The question is which of 9 crystals of four elements has an elastic constant C11 of 286.61 GPa, within 10.00 GPa. The elastic constant C11 is calculated with PBEsol in GPAW, one candidate after the other.

Earlier calculations provide the volume per atom for all candidates, as listed here.

```
candidate            volume per atom (Å³)
CaMgGe2O6 (R-3)                     12.32
Ti4AlCdC2 (P-6m2)                   14.07
NaLiHgTe2 (P-4m2)                   30.10
Cs2Mg2I3Br3 (P-6m2)                 36.73
CsSnBrCl2 (P4/mmm)                  35.22
Ti3Nb3SiGe2 (P-62m)                 15.89
TiAlWC (P-3m1)                      13.28
ZnGaInSe4 (I-4)                     24.88
ZrPbSeO2 (P4/mmm)                   18.52
```

Earlier results for crystals of four elements show that those with a larger volume per atom mostly have a lower elastic constant C11. This guides the choice.

First we calculate TiAlWC. The elastic constant C11 is 308.87 GPa. The result is above the target. Next is Ti4AlCdC2, whose volume per atom is larger, at 14.07 Å³. It gives 299.46 GPa. Above the target, so we move to a larger volume per atom. Ti3Nb3SiGe2 has 15.89 Å³ and gives 289.98 GPa. This is the one that was looked for. The search stops after three runs.